Searching among films that contain tin for a crystal with a set band gap

I search 10 films that contain tin for a band gap of 1.18 eV, within 0.09 eV, calculating each candidate in turn with r2SCAN in VASP.

The table gives the mean nearest-neighbour distance of each candidate, taken from earlier calculations.

| candidate | crystal structure | film | mean nearest-neighbour distance (Å) |
|---|---|---|---|
| Ag3Sn(100) | Pmmn | 7.2 Å | 2.940 |
| Mg2Sn(110) | antifluorite | 11.9 Å | 2.893 |
| ZnSnO3(0001) | R-3 | 14.0 Å | 1.997 |
| CdSnP2(110) | I-42d | 8.3 Å | 2.499 |
| BaSn5(11-20) | P6/mmm | 8.0 Å | 3.160 |
| Si4SnC(100) | Imm2 | 3.6 Å | 2.083 |
| Cu3Sn(100) | Pmmn | 6.4 Å | 2.606 |
| ZnSnSb2(110) | I-42d | 8.9 Å | 2.681 |
| Rb2SnBr6(111) | Fm-3m | 6.1 Å | 2.834 |
| YAuSn(110) | half-Heusler | 11.7 Å | 2.856 |

In earlier results for films that contain tin, the band gap mostly went down when the mean nearest-neighbour distance went up. This guides the search.

The first candidate is Cu3Sn(100), with a band gap of 0.00 eV.

The result is below the target. Next is Si4SnC(100), with a smaller mean nearest-neighbour distance of 2.083 Å, which gives 1.17 eV.

That matches the target of 1.18 eV within the tolerance, and I stop after two runs.